# Finding the biaxial strain in the (0001) plane that gives Ga5As3P2 (R3m) a chosen density

For Ga5As3P2 (R3m), we search for the biaxial strain in the (0001) plane that brings the density to 4.87 g/cm³, accepting any result within 0.02 g/cm³. All runs use PBE in CP2K 2026.2. Runs are available at -4.5, -3, -1.5 and 0 % and at no other settings.

Starting at -1.5 %, we get a result of 4.75 g/cm³. The value obtained so far is too low. Since stretching a crystal usually lowers its density, the next run uses -3 %, which gives 4.86 g/cm³. That is within the tolerance, and the search stops here, after two runs in total.